### Searching over the shear strain between [001] and [110] for a wanted mean nearest-neighbour distance of GaAs (zinc blende)

The task is to find the shear strain between [001] and [110] at which GaAs (zinc blende) has a mean nearest-neighbour distance of 2.4337 Å. A deviation of 0.0020 Å is allowed. Each run uses PBEsol in GPAW 26.7.0. Only a fixed set of settings is available. These are 0, +2.25, +4.5 and +6.75 %.

At +4.5 %, the first run gives 2.4428 Å. The value is too high. To find the direction, we try +2.25 %. This gives 2.4530 Å. A straight line through the last two runs reaches the target at about +6.5 %. The nearest available setting is +6.75 %. It gives 2.4333 Å. This value is close enough to the target. No further runs are needed.

Here are all of these runs in one table. The first row is the earliest run.

```
strain (%)	mean nearest-neighbour distance (Å)
4.5	2.4428
2.25	2.4530
6.75	2.4333
```